Using MACE-MPA-0 in MACE, we searched for the strain along [1-100] under uniaxial stress giving a uniaxial stress of -2.6 GPa for NaLiTa2O6 (R3), to within 0.5 GPa. Only the settings -3, -1.5, +1.5 and +3 % were accessible to the calculations.

Starting at -3 %, we obtained -5.8 GPa. Because more stretching needs more tensile stress, and the value so far was too low, we moved to +1.5 %. It gave 2.5 GPa. Following a straight line through the previous two runs to about -1.3 %, we ran at the nearest setting, -1.5 %, and obtained -2.8 GPa. The value was within the tolerance, which ended the search.